Finding the strain along [010] under uniaxial stress that gives CrBiS2Br2 (Pmm2) a target mean nearest-neighbour distance

The goal is the strain along [010] under uniaxial stress that brings the mean nearest-neighbour distance of CrBiS2Br2 (Pmm2) to 2.609 Å, within 0.001 Å. We calculate with rev-vdW-DF2 in VASP. For this question, the data set offers runs at 0, +1.2, +2.4 and +3.6 % and nowhere else.

The search begins at 0 %, which gives 2.595 Å. The value so far is too low. Since stretching a crystal usually moves its atoms apart, the search moves to +2.4 %, which gives 2.610 Å. With this result inside the tolerance, the search is complete. By interpolation, the value would be exactly 2.609 Å at about +2.24 %.